This search looks for the biaxial strain in the (010) plane that brings the effective hole mass of Cd4PbSe5 (Imm2) to 2.318 mₑ. A deviation of up to 0.010 mₑ is accepted. All runs use PBE in VASP 6.6.1. Runs were possible only at the settings -0.75, 0, +0.75 and +1.5 %.

We begin at 0 %. The result is 2.158 mₑ.

This is too low. One run does not show which direction to go, so a second run is made at −0.75 %. It gives 2.316 mₑ.

The tolerance is met, and the search stops after two runs.